CuSn (P6/mmm): density as a function of biaxial strain in the (0001) plane

This entry seeks the biaxial strain in the (0001) plane at which CuSn (P6/mmm) has a density of 8.01 g/cm³. A deviation of 0.01 g/cm³ is accepted. The runs use PBEsol in GPAW. Only the settings -1.2, 0, +1.2 and +2.4 % are available for runs.

Run one is at 0 %. It gives 8.06 g/cm³. The result up to now is too high. The relevant fact is that stretching a crystal usually lowers its density. This points toward +2.4 %. At +2.4 % the value is 7.97 g/cm³. Drawing a straight line through the last two results gives about +1.3 %. The closest setting available is +1.2 %. It yields 8.01 g/cm³. The result matches the target of 8.01 g/cm³ within the tolerance. The search stops after three runs.